# Target in-plane stress for CsBiF6 (R-3): scan of biaxial strain in the (0001) plane

Sought: the biaxial strain in the (0001) plane at which CsBiF6 (R-3) has an in-plane stress of 0.177 GPa, within 0.020 GPa. Calculations with PET-OMat-S in UPET 0.3.1. Runs are possible only at -1, -0.5, +0.5 and +1 %.

Run 1 at -0.5 %: -0.105 GPa. The value so far is too low. Since more stretching needs more tensile stress, the next setting is +0.5 %, which gives 0.074 GPa. A straight line through the last two runs reaches the target at about +1.08 %. The nearest available setting, +1 %, gives 0.171 GPa. The search is complete after three runs, as this result lies within tolerance.